This search finds the biaxial strain in the (0001) plane that brings the maximum zone-centre phonon frequency without LO shift of AlGa (R-3m) to 244.70 cm⁻¹, with a tolerance of 1.00 cm⁻¹. All runs were done with PET-OMAD-S in UPET 0.3.1. Only the settings -3, -2, -1 and 0 % can be used here, so any value in between has to be judged from these runs.

The first run, at 0 %, gives 248.49 cm⁻¹. Starting from an extreme setting, the first result was too high. Settings on that side are exhausted by definition, so we move inward to -2 %. The result there is 241.53 cm⁻¹. Fitting a straight line to the last two runs gives about -1.1 %. The nearest available setting, -1 %, yields 246.71 cm⁻¹. Neither -2 % nor -1 % gives a result within the tolerance, although the target of 244.70 cm⁻¹ falls between them and no setting lies in between. The nearer one is -1 %, with 246.71 cm⁻¹. Linear interpolation suggests the target would be reached at about -1.4 %.